To find the pressure at which GaHgSe2 (I4/mcm) has a density of 7.96 g/cm³ within 0.06 g/cm³, runs at several settings are calculated with r2SCAN in GPAW 26.7.0. Calculations are available only at 0, 2, 4, 6 and 8 GPa.

A first run at 0 GPa yields 7.20 g/cm³.

So far the value is too low. It is known that pressure raises the density, and this points to 4 GPa as the next setting. The calculation there gives 7.94 g/cm³.

That is close enough to the target of 7.96 g/cm³, and the search stops here.